This search determined the pressure at which the effective hole mass of PbAs2S4 (Pnma) equalled 0.64 mₑ within 0.02 mₑ, using PBE in VASP 6.6.1. The runs were restricted to the following settings: 0, 2, 4 and 8 GPa.

The search began at 2 GPa, where the calculation gave 0.73 mₑ. The result was too high, and by itself it could not show the direction to take. A run at 0 GPa followed and gave 0.87 mₑ. The straight line through the two most recent results crossed the target near 3.3 GPa. At 4 GPa, the nearest available setting, the result was 0.64 mₑ. The result lay within the tolerance around the target of 0.64 mₑ, so no further run was made.